The question is which thickness of a film with (010) faces brings the minimum direct gap of ScAlN2 (Pmmn) to 1.67 eV within 0.02 eV. I calculate this with r2SCAN in VASP 6.6.1. The geometries used here had been relaxed with PBEsol in advance. I could only run the calculations at 4.4, 6.5, 8.7 and 10.9 Å.

My first run is at 8.7 Å and yields 1.55 eV. The value is too low. With only one run the direction is unknown, so I try 6.5 Å next, which gives 1.67 eV. With this, the search is done. The result is within the tolerance, and it took two runs.